At what strain along [100] under uniaxial stress does the mean nearest-neighbour distance of Sr2HfTiO6 (Amm2) come to 2.0708 Å (within 0.0020 Å)? To find out, we ran r2SCAN calculations in VASP. Runs can only be done at the following settings: -2.4, -1.2, 0, +1.2 and +2.4 %.

At 0 %, the first calculation gives 2.0907 Å. Given that stretching a crystal usually moves its atoms apart, and with the last value too high, the search moves on to -1.2 %. That run gives 2.0823 Å. From a straight line through the last two points, the target should be at roughly -2.8 %. At -2.4 %, the nearest setting, we get 2.0719 Å. With that, the result is inside the tolerance and no further runs are needed.

The table below collects every run from this page, in the order they were made.

```
strain (%)  mean nearest-neighbour distance (Å)
0                                        2.0907
-1.2                                     2.0823
-2.4                                     2.0719
```